## Finding the pressure that gives Al2GaInSbAs3 (Pm) a target volume per atom

Target: a volume per atom of 25.646 Å³ for Al2GaInSbAs3 (Pm), to within 0.060 Å³, by varying the pressure. Calculations were done with PBEsol in GPAW 26.7.0. Calculations can only be run at the following settings: 0, 1, 2 and 3 GPa.

The first run, at 3 GPa, gives 24.516 Å³. The current value is too low. As pressure lowers the volume per atom, 1 GPa is the sensible next step, and it gives 25.231 Å³. Drawing a straight line through the last two results suggests about -0.2 GPa. The nearest setting we can use is 0 GPa, giving 25.630 Å³. That is within the tolerance of the target, so the search stops here.

For reference, the table below gives every run in the order it was made.

| pressure (GPa) | volume per atom (Å³) |
|---|---|
| 3 | 24.516 |
| 1 | 25.231 |
| 0 | 25.630 |